At which pressure does the band gap of LiCoSeO (R3m) come to 0.993 eV, within a tolerance of 0.006 eV? To answer this, a series of r2SCAN calculations was run in VASP. The calculations start from crystal structures that had already been relaxed with PBEsol. Calculations are available only at 0, 1.5, 3, 4.5 and 6 GPa, so the answer can be given only in terms of these settings.

The first run, at 0 GPa, gives 1.128 eV. With the first run at one end of the range producing a value that was too high, only settings lying on one side were left to examine. Of these, 1.5 GPa came next, and the result was 1.079 eV. From a straight line through the last two results, the target should be reached at about 4.1 GPa, and the run at the nearest available setting, 4.5 GPa, yields 1.009 eV. The direction was right but the step was too small, so the search moves on to 6 GPa, where the result is 0.980 eV. At this point the search stops without success. The results for 4.5 GPa and 6 GPa enclose the target of 0.993 eV, yet these neighbouring settings both miss the tolerance. Of the two, 6 GPa comes closest with 0.980 eV, and a linear estimate between them puts the target at approximately 5.3 GPa.